Screening crystals of space group Pm that contain nitrogen by band gap

Target: a band gap of 1.7 eV, give or take 0.2 eV. Candidates: 16 crystals of space group Pm that contain nitrogen. Method: HSE06@PBE in GPAW, one crystal per run. All structures were first relaxed with PBEsol. The calculations here then started from them.

Each candidate with its mean atomic mass, which we already have:

```
candidate    mean atomic mass (u)
Si5GeN8                        23
Al2GaBN4                       24
Rb2PNO6                        31
Rb2Se2SN2O3                    44
Zn3WN4                         55
Cs2S3N2O3                      44
Al2GaAsN4                      32
Tl2S3N2O3                      58
AlGa5N6                        38
ZrSi3Ge2N8                     31
K2S3N2O3                       25
Si4GePbN8                      36
ZnAl2SiN4                      25
Al2InBN4                       29
Ga3InN4                        48
Ga2InBN4                       40
```

Among crystals of space group Pm that contain nitrogen, a higher mean atomic mass has mostly gone with a smaller band gap in earlier results, so the search uses that. Rb2Se2SN2O3 first. Its band gap is 2.0 eV. Too high. So next a crystal with a higher mean atomic mass: Ga3InN4, whose mean atomic mass is 48 u. It gives 2.1 eV. That is further off, although the mean atomic mass of Ga3InN4 pointed the other way. So the mean atomic mass is only a guide. The search continues. Since that is too high, we pick a crystal with a higher mean atomic mass, namely Zn3WN4 at 55 u. It gives 1.7 eV. This is the crystal that was sought, with a value matching 1.7 eV.